**Locating a desired elastic constant C44 among crystals of two elements**

Here the aim was an elastic constant C44 of 154.6 GPa, within 3.0 GPa, among 11 crystals of two elements. Each candidate was calculated in turn at the r2SCAN+rVV10 level in VASP.

As a starting point, the following table gives the volume per atom of each candidate from earlier calculations.

```
candidate,volume per atom (Å³)
YSb (rock salt),29.7
MoB2 (P6/mmm),8.7
GeH (P-3m1),17.0
InSb (zinc blende),34.8
HfO2 (fluorite),10.6
ZrO2 (fluorite),10.9
HgS (zinc blende),25.8
HgCl (I4/mmm),26.9
Al2Cu (antifluorite),15.6
YB6 (Pm-3m),9.7
Al2Ru (antifluorite),16.4
```

Among crystals of two elements, a larger volume per atom has mostly gone with a lower elastic constant C44 in earlier results. The search was guided by this relation. For HgCl, the first candidate, the calculated elastic constant C44 is 9.4 GPa. With the value below the target, we turned to MoB2, whose volume per atom is smaller at 8.7 Å³, giving 152.8 GPa. Since its value matches the target of 154.6 GPa within the tolerance, this crystal is the one that was looked for.